## Search among crystals that contain strontium for a chosen volume per atom

We searched 9 crystals that contain strontium for one with a volume per atom of 20.3 Å³, to within 0.2 Å³. Candidates were calculated one after the other with r2SCAN in the unnamed code. The table below lists the mean atomic mass of each candidate, which is already known.

```
candidate     structure  mean atomic mass (u)
Sr3MgO4           Pm-3m                    44
SrCu5            P6/mmm                    68
NaSrIn2         Heusler                    85
Ba2SrZr3O9       P4/mmm                    52
Sr2ZrSnO6        P4/mbm                    48
SrZn4Cu            Cmmm                    69
Sr2Ti2Bi2OF2     I4/mmm                    83
Ba3SrNb2O9        P-3m1                    55
BaSrIrO4           I4mm                    69
```

The choice is guided by earlier results for crystals that contain strontium: those with a higher mean atomic mass mostly also have a larger volume per atom.

The search begins with NaSrIn2. Its volume per atom is 29.8 Å³. Too high a value calls for a lower mean atomic mass. The next candidate is Ba3SrNb2O9, at 55 u, and it gives 15.7 Å³. A linear estimate from the last two results places the target near a mean atomic mass of 65 u. The closest remaining candidate is SrCu5, at 68 u, which gives 15.7 Å³. This is too low, so the next candidate should have a higher mean atomic mass. We chose Sr2Ti2Bi2OF2, with a mean atomic mass of 83 u, which gives 20.3 Å³. With this result, the crystal is identified after four runs.